## How pressure controls the minimum direct gap of ScGaN2 (P3m1)

Calculations in FLEUR MaX-R8.1 with LDA are used here. They should find the pressure at which ScGaN2 (P3m1) reaches a minimum direct gap of 2.338 eV, within 0.006 eV. The structures were relaxed beforehand with PBEsol, a different method. Only a limited set of settings is available. It consists of 0, 1.5, 3 and 6 GPa.

At 0 GPa, the first run gives 2.290 eV. At the end of the range, the first run gave a value that is too low. That leaves settings on one side only. Next is 1.5 GPa, which gives 2.325 eV. Still short of the target. Going further, to 3 GPa, gives 2.355 eV. At this point the search stops. Neither 1.5 GPa nor 3 GPa is within the tolerance, although 2.338 eV lies between their results. The two are neighbours. Closest is 1.5 GPa, with 2.325 eV. Interpolating linearly gives about 2.1 GPa for the target.